Here the share of In replaced by Pd serves as the setting to be tuned. The goal is a lattice parameter a of 6.594 Å for In2Au (antifluorite), within 0.020 Å, as calculated with HSE06 in the unnamed plane-wave code. The calculations are available only at the following settings: 0, 12.5, 50, 87.5 and 100 %.

Starting at 100 %, the calculation returns 6.141 Å. The first run was made at an extreme setting. Its result was too low. This left only the settings on one side as candidates. The next choice was 87.5 %, which gave 6.168 Å. The direction was correct, but the step was too short. At 12.5 %, the result is 6.512 Å. The result moved toward the target without reaching it. A run further along, at 0 %, gives 6.588 Å. This value is within the tolerance. The search ends after four runs.